# Worked exercise: finding the strain along [0001] under uniaxial stress that gives YAlO3 (R32) a chosen band gap

Our target is a band gap of 3.85 eV for YAlO3 (R32), with a tolerance of 0.01 eV. The quantity to vary is the strain along [0001] under uniaxial stress. Calculations are done with LDA in CP2K 2026.2. The geometries used here come from an earlier relaxation with PBEsol. Runs are possible only at the settings -3, -2, -1 and 0 %.

Step 1: run at 0 %. The value is 4.08 eV. The first setting lies at the end of the range. Its value is too high. So the search continues on the one side that is left, with -2 %. This gives 3.93 eV. From the last two points, a straight line predicts the target at roughly -3.1 %. We choose -3 %, which is closest. The result is 3.85 eV. This is within the tolerance. The search ends here.